# The pressure at which La3Mn3Al2C2 (P-4m2) reaches a given maximum atomic spin moment

This part of the data set asks at which pressure the maximum atomic spin moment of La3Mn3Al2C2 (P-4m2) reaches 3.75 μB, within 0.02 μB. The answer comes from calculations with r2SCAN in VASP 6.6.1. Before these calculations, all structures were relaxed with a different method, PBEsol. Calculations exist at 0, 4, 8 and 12 GPa. Settings in between were not run.

A first run is made at 12 GPa. It gives 3.56 μB.

The search started at one end of the available settings. That first value is too low, so the remaining candidates all lie on one side, and 8 GPa comes next. Its result is 3.64 μB.

Drawing a straight line through the last two results puts the target near 2.5 GPa. The closest setting that can be used is 4 GPa, and it gives 3.74 μB.

This is within the tolerance, and the search ends after three runs.